**Selecting one of the films that contain arsenic by its ionisation energy**

Which of 10 films that contain arsenic has an ionisation energy of 5.77 eV, within 0.04 eV? Candidates are calculated one at a time with LDA in VASP.

We list the mean nearest-neighbour distance of the candidates in the table below. The values are taken from earlier calculations.

```
candidate	crystal structure	film	mean nearest-neighbour distance (Å)
Al5AsP4(11-20)	R3m	3.9 Å	2.2938
InAs(110)	zinc blende	10.7 Å	2.6007
Al2Ga2In2As5P(11-20)	–	8 Å, P at the surface	2.4261
GaAl3As4(010)	Cm	9.9 Å	2.4174
Al3AsP2(100)	Imm2	5.8 Å	2.3476
Al3As2P(100)	I-4m2	3.9 Å	2.3378
LiBeAs(001)	P4/nmm	18.2 Å	2.4065
B3SbAsP(11-20)	P3m1	6.8 Å	1.9969
Al2AsP(11-20)	P3m1	9.8 Å	2.3534
Al2InSb2As(100)	I-4m2	8.6 Å	2.5726
```

For films that contain arsenic, earlier results link the mean nearest-neighbour distance to the ionisation energy. Those with a larger mean nearest-neighbour distance mostly have a lower ionisation energy. The search makes use of this trend.

Starting with InAs(110), the result is 5.04 eV. The value lies below the target. The next choice is Al2Ga2In2As5P(11-20), with a smaller mean nearest-neighbour distance of 2.4261 Å. It gives 5.35 eV. The result is below the target. A smaller mean nearest-neighbour distance is chosen next: Al3As2P(100), with 2.3378 Å, which gives 5.88 eV. Drawing a straight line through the last two results gives a mean nearest-neighbour distance near 2.3561 Å. Al2AsP(11-20), with a mean nearest-neighbour distance of 2.3534 Å, is the nearest candidate left and yields 5.76 eV. This crystal is the one that was sought. Its value matches the target of 5.77 eV within the tolerance.